Tuning the band gap of ZnO (rock salt) by volume per atom

For ZnO (rock salt), the volume per atom is sought at which the band gap equals 0.72 eV to within 0.01 eV. The calculations employ LDA and were run in VASP 6.6.1. The runs are restricted to 9.347, 9.715, 10.146 and 10.21 Å³, and no other settings are available.

The initial run was made at 9.347 Å³ and produced 1.11 eV. The first run used the setting at one end of the range, and its value came out too high. That leaves only the settings on one side, so 9.715 Å³ is tried next. It gives 0.92 eV. A straight line through the last two runs reaches the target at about 10.102 Å³. The nearest available setting is 10.146 Å³, which gave 0.71 eV. This lies within the tolerance of the target, and the search is concluded after three runs.